This search uses r2SCAN+D3(BJ) in the unnamed code to find out at which strain along [11-20] under uniaxial stress the volume per atom of MgZn2O3 (P3m1) comes to 11.733 Å³, within 0.005 Å³. Runs can be done only at -1.2, 0, +1.2 and +2.4 %, and at no other settings.

First up is +1.2 %, giving 11.720 Å³. The current value is too low. It is known that stretching a crystal usually gives it more volume, so +2.4 % is the sensible next setting. It gives 11.745 Å³. None of the available settings works. Results for +1.2 % and +2.4 % lie on either side of 11.733 Å³, and there is no setting in between. Of the two, +2.4 % is closer at 11.745 Å³, and a straight-line estimate reaches 11.733 Å³ at about +1.8 %.